## Screening crystals that contain zinc by density

The goal is a density of 4.8 g/cm³, within 0.1 g/cm³. The candidates are 13 crystals that contain zinc. We calculate them one after the other with r2SCAN, using VASP.

For every candidate, the mean atomic mass is known in advance. Here it is.

\begin{tabular}{lr}
\hline
candidate & mean atomic mass (u) \\
\hline
TiZnH6 (R-3m) & 15 \\
ZnHgS2 (P3m1) & 83 \\
MgZn2CdSi2O8 (C2/m) & 32 \\
CaZnC2O6 (R-3) & 23 \\
K4ZnAsP (R3m) & 47 \\
Zn5SeS4 (Imm2) & 53 \\
Mg4Zn3O7 (R-3m) & 29 \\
ZnPb2TeSe2 (I4/mmm) & 128 \\
Mg3ZnCd2O6 (P1) & 38 \\
Zn2Al3InO8 (R-3m) & 32 \\
SrCaZn4P4 (C2/m) & 51 \\
Zn2CdSb2 (P-3m1) & 97 \\
Zn6Te5Se (C2) & 92 \\
\hline
\end{tabular}

We use a trend from earlier results. In crystals that contain zinc, a higher mean atomic mass usually comes with a higher density. The search begins with TiZnH6, which gives 3.8 g/cm³. Too low. We move to a higher mean atomic mass and choose Mg3ZnCd2O6, whose mean atomic mass is 38 u. The result is 4.8 g/cm³. This matches the target of 4.8 g/cm³. The search ends here.